# Which of the crystals that contain nitrogen reaches a wanted minimum direct gap

Here I try to find, out of 10 crystals that contain nitrogen, one whose minimum direct gap is 0.678 eV within 0.040 eV. Each candidate is calculated separately with rev-vdW-DF2 in VASP 6.6.1. Earlier calculations provide the formation energy for each candidate, as follows.

| candidate | formation energy (eV/atom) |
|---|---|
| SnPbNF (Amm2) | −0.575 |
| GaB3P2N2 (P-6m2) | 0.109 |
| AgBiNCl (R3m) | 0.079 |
| LiBiNF (P3m1) | −1.081 |
| CuBiHN (R3m) | 0.678 |
| AlB5P2N4 (P3m1) | −0.124 |
| B3AsN2 (R32) | −0.536 |
| GaB4As2N3 (Cm) | −0.202 |
| MoSiH4N2 (Amm2) | 0.057 |
| BN (P-6m2) | −1.368 |

Earlier results for crystals that contain nitrogen show that those with a higher formation energy mostly have a smaller minimum direct gap. I used this to choose among the candidates.

The first candidate is LiBiNF, with a minimum direct gap of 1.647 eV. The result is too high. I move to a higher formation energy and try B3AsN2 (−0.536 eV/atom), which gives 1.587 eV. Since the value is above the target, I choose MoSiH4N2, whose formation energy is higher at 0.057 eV/atom. Its result is 1.720 eV. The result for MoSiH4N2 moved away from the target, against the rule of thumb, so the formation energy is not all that counts. I continue the search. To bring the value down, I pick CuBiHN, with a higher formation energy (0.678 eV/atom), and get 0.430 eV. That is too low, so I take a crystal with a lower formation energy next: GaB3P2N2, with 0.109 eV/atom. It gives 0.698 eV. It matches the target of 0.678 eV, so the search ends with this crystal.